### Searching crystals that contain boron for a chosen transverse speed of sound

The question is which of 10 crystals that contain boron has a transverse speed of sound of 2.773 km/s, within 0.090 km/s. We calculate the transverse speed of sound one candidate at a time, with PET-OMat-S in UPET.

Earlier calculations give the volume per atom of each candidate, as listed below.

| candidate | volume per atom (Å³) |
|---|---|
| Sc3Al3Ga2In3BN12 (P3) | 12.6 |
| ZrTiNb2B8 (Cmmm) | 9.4 |
| FeCo3B2 (Fmm2) | 8.8 |
| AlGaBAs3 (P3m1) | 20.4 |
| GaBPN (P3m1) | 12.0 |
| Al4GaBN6 (P3m1) | 10.1 |
| Ta3NbB4 (Pm-3m) | 12.2 |
| B2SbAs (P-4m2) | 16.2 |
| Al2InBAs4 (P3m1) | 22.5 |
| In3BP4 (P-43m) | 21.9 |

For crystals that contain boron, earlier results suggest that where the volume per atom is larger, the transverse speed of sound is mostly lower. That points us toward the next candidate.

For AlGaBAs3, the first candidate, the transverse speed of sound is 3.179 km/s.

We are above the target, so we move to a larger volume per atom and take Al2InBAs4 (22.5 Å³). The result is 2.755 km/s.

The search is complete after two runs, since this crystal meets the requirement.